At which pressure does GaCuSe2 (I-42d) have a mean nearest-neighbour distance of 2.345 Å, to within 0.003 Å? Calculations with PBEsol in GPAW are used to answer this. Runs are possible only at the following settings: 0, 2, 4 and 6 GPa.

Starting at 0 GPa, the calculation gives 2.402 Å.

So far the result is too high. It is known that pressure usually brings the atoms closer together. Following this, the search moves to 2 GPa and obtains 2.381 Å.

A straight line through the last two runs reaches the target at about 5.4 GPa. The nearest available setting is 6 GPa, which gives 2.345 Å.

Here the result falls within the tolerance around the target 2.345 Å, and the search ends.